One at a time, 14 crystals that contain aluminium are calculated with SevenNet-l3i5 in SevenNet until one has a shear modulus of 13 GPa, within 3 GPa.

The volume per atom of the candidates, taken from earlier calculations, is listed below.

| candidate | structure | volume per atom (Å³) |
|---|---|---|
| Al8CoCuRh2Ru4 | Cmmm | 13.39 |
| TiAlCo2 | P4/mmm | 12.46 |
| AlInS3 | R32 | 20.19 |
| GaAlAs2 | P-4m2 | 23.80 |
| HfNbAlC | P3m1 | 15.75 |
| AlGaCu2O4 | P312 | 10.76 |
| Al4NiRu | R-3m | 16.00 |
| Zn2AlInO5 | P6_3/mmc | 11.85 |
| AlGaIn2Sb4 | R3m | 33.40 |
| Al3NiAg | P3m1 | 15.80 |
| LaAlO3 | cubic perovskite | 11.07 |
| LaLuAl2O6 | R3 | 10.78 |
| Al2Co3Cu3 | R-3m | 11.79 |
| AlCoAgPt | P4mm | 14.24 |

In earlier results for crystals that contain aluminium, volume per atom and shear modulus mostly move in opposite directions, a larger volume per atom coming with lower values of shear modulus. The next candidate is chosen accordingly. The search starts with Al3NiAg: 38 GPa. This is above the target. A candidate with a larger volume per atom should help, and AlInS3 has one, at 20.19 Å³. Its result is 28 GPa. This is more than the target, which points toward a larger volume per atom. GaAlAs2, with 23.80 Å³, gives 30 GPa. Against the rule of thumb, GaAlAs2 moved the result away from the target. The volume per atom alone does not decide, and the search continues. To bring the value down, the next pick had a larger volume per atom. It was AlGaIn2Sb4, whose volume per atom was 33.40 Å³, and the result was 15 GPa. Being close enough to 13 GPa, this crystal ends the search.